At which pressure does the volume per atom of Nb2SiC (Pmmn) reach 13.80 Å³, within 0.04 Å³? We answer this with PET-MAD-S 1.6 calculations in UPET. Only the settings 0, 3, 6 and 12 GPa are available for runs.

The search begins at 0 GPa, with a result of 13.99 Å³. Pressure lowers the volume per atom. With the value so far too high, the search continues at 3 GPa, which yields 13.80 Å³. This matches the target of 13.80 Å³ within tolerance. The search stops after two runs.